Among 9 crystals of space group P6_3/mmc, we look for one with a mean nearest-neighbour distance of 2.84 Å, to within 0.03 Å. Each candidate is calculated in turn with PET-OMAD-S, using UPET. The mean atomic mass is already known for each candidate, as listed below.

| candidate | mean atomic mass (u) |
|---|---|
| AlInS3 | 47.60 |
| Ag3Au | 130.15 |
| SrIn2As2 | 93.42 |
| Ni2Ge | 63.34 |
| AlInO3 | 37.96 |
| V2PC | 36.22 |
| AlInTe3 | 104.92 |
| AlInSe3 | 75.74 |
| Ir5B4 | 111.59 |

For crystals of space group P6_3/mmc, earlier results suggest that where the mean atomic mass is higher, the mean nearest-neighbour distance is mostly larger as well. That points us toward the next candidate.

The first candidate is AlInSe3, and its mean nearest-neighbour distance comes out as 2.55 Å. Too low. The next candidate, AlInTe3, has a higher mean atomic mass of 104.92 u and gives 2.77 Å. A straight line through the last two results puts the target at a mean atomic mass of about 114.20 u. Of the remaining candidates, Ir5B4 comes nearest (111.59 u), and it gives 2.13 Å. The result for Ir5B4 went against the rule of thumb, away from the target. This shows the mean atomic mass is not the whole story, and the search continues. We are below the target, so we move to a higher mean atomic mass and take Ag3Au (130.15 u). The result is 2.85 Å. This is the crystal we were looking for, and the search ends here.